Our question is which of 10 crystals that contain germanium has a maximum zone-centre phonon frequency without LO shift of 343 cm⁻¹, allowing a tolerance of 10 cm⁻¹. We calculate the maximum zone-centre phonon frequency without LO shift with PBE in CP2K, one candidate after another. The table below gives the mean atomic mass of each candidate, a value we already know before the search begins.

```
candidate    structure  mean atomic mass (u)
Si5Ge             Imm2                  35.5
Pd2SiGe         Pmn2_1                  78.4
Ge3Sn            P-3m1                  84.1
Si3Ge            P-4m2                  39.2
Ge9Pb             Imm2                  86.1
NiRuGe2           P2_1                  76.3
Si2GeC           P-4m2                  35.2
HfGe       zinc blende                 125.6
Ge2Sn3          P4/mbm                 100.3
TaSi3Ge4         P-43m                  69.5
```

Earlier results for crystals that contain germanium show that those with a higher mean atomic mass mostly have a lower maximum zone-centre phonon frequency without LO shift, and we can use this to guide our choice.

Our first choice is Ge2Sn3. Its maximum zone-centre phonon frequency without LO shift turns out to be 123 cm⁻¹.

Since the result is too low, the next candidate should have a lower mean atomic mass. TaSi3Ge4, at 69.5 u, gives 348 cm⁻¹.

This crystal therefore meets the target of 343 cm⁻¹ within the tolerance, and the search stops after two runs.